## Which of the crystals of space group P3m1 has the wanted density

The task is to find, among 13 crystals of space group P3m1, one whose density is 5.16 g/cm³ within 0.20 g/cm³. The density comes from PBEsol calculations in VASP, run for one candidate at a time.

Every candidate has a known mean atomic mass, shown in the following table.

```
candidate     mean atomic mass (u)
CuAsS2                        50.6
YZnAgP2                       64.8
RbAu3AsI                     146.4
Mg3Pb3SeS5                    77.8
AlIn5Sb3As3                   99.3
TaGaGeC                       83.8
AlBSbN                        43.4
Ca2SbCl                       59.3
ZnCd2CuO4                     52.2
TaNbAs2                      105.9
Ga8As7P                       69.6
MgZn2CdSe2S2                  61.2
Mn2PBr                        55.2
```

Earlier results for crystals of space group P3m1 show that those with a higher mean atomic mass mostly have a higher density. That guides the choice of the next candidate.

The first candidate is MgZn2CdSe2S2, with a density of 4.41 g/cm³. Too low. The next candidate is Ga8As7P, whose mean atomic mass is higher at 69.6 u, and it gives 5.18 g/cm³. That is within the tolerance, so this crystal is the one being looked for.